## The band gap of CaHBr (P4/nmm) as a function of biaxial strain in the (001) plane

The goal is a band gap of 3.752 eV for CaHBr (P4/nmm), within 0.010 eV. We vary the biaxial strain in the (001) plane and calculate with PBEsol in Elk 10.4.9. The crystal structures were relaxed with PBE+D3(BJ) beforehand. Calculations are available only at -1, 0, +1 and +2 %.

A first run at −1 % yields 3.829 eV.

The search began at an end of the available settings. That result exceeds the target. The next candidate is 0 %, on the only side left. It yields 3.747 eV.

The tolerance is met, and the search ends here.

Interpolated, the setting for exactly 3.752 eV is about −0.06 %.